Among 11 crystals that contain carbon, we seek one with an effective electron mass of 0.33 mₑ within 0.01 mₑ. The effective electron mass is calculated for one candidate at a time with PBEsol in VASP.

The minimum direct gap of each candidate, known from earlier calculations, is listed below.

```
candidate          minimum direct gap (eV)
TiC (zinc blende)                     0.35
GeC (wurtzite)                        2.90
SrAs2C (R-3m)                         0.63
Mg2Ag2CS (P4mm)                       0.35
K4PdPtC4 (P-3m1)                      1.14
K2PtC2 (P-3m1)                        0.90
SiSnC2 (R3m)                          2.11
Si7GeC8 (P3m1)                        3.23
SiCO4 (P2)                            6.45
SiC5 (P3m1)                           3.05
InSiCN (P3m1)                         1.55
```

Among crystals that contain carbon, previous calculations indicate that a larger minimum direct gap generally accompanies a larger effective electron mass, and the selection is made accordingly.

We begin with SiC5, for which the effective electron mass comes out as 0.42 mₑ.

The result being too high, the search proceeds to InSiCN, whose minimum direct gap of 1.55 eV is smaller. It returns 0.22 mₑ.

Drawing a straight line through the last two points, the target corresponds to a minimum direct gap near 2.38 eV. Of those left, SiSnC2 is closest at 2.11 eV, and its result is 0.31 mₑ.

From a straight line through the last two results, a minimum direct gap of about 2.23 eV is expected to meet the target. The remaining candidate nearest to this is GeC, at 2.90 eV, giving 0.33 mₑ.

This crystal is therefore the one sought, and the search ends after four runs.